# A crystal with a set effective electron mass, chosen from crystals with the half-Heusler structure

Among 9 crystals with the half-Heusler structure, the aim is to find a crystal with an effective electron mass of 0.8 mₑ, within 0.1 mₑ. The calculations use LDA in Quantum ESPRESSO and treat one candidate at a time. For each candidate, the band gap is already known from earlier calculations and is given below.

```
candidate,band gap (eV)
ZrPtGe,1.29
LiMgAs,1.24
TiNiGe,0.69
VCoSn,0.65
HfPtGe,1.20
TiNiSi,0.81
CaMgGe,0.70
LiZnAs,0.78
LaPtSb,0.31
```

In earlier results for crystals with the half-Heusler structure, a larger effective electron mass is mostly found together with a larger band gap. This helps in picking the next candidate. CaMgGe is calculated first. Its effective electron mass is 0.3 mₑ. This is below the target, and HfPtGe is chosen next for its larger band gap of 1.20 eV. It yields 1.0 mₑ. The result is too high. Turning to a smaller band gap, the next candidate is TiNiSi (0.81 eV), which gives 0.8 mₑ. This matches the target of 0.8 mₑ, so the search stops with this crystal.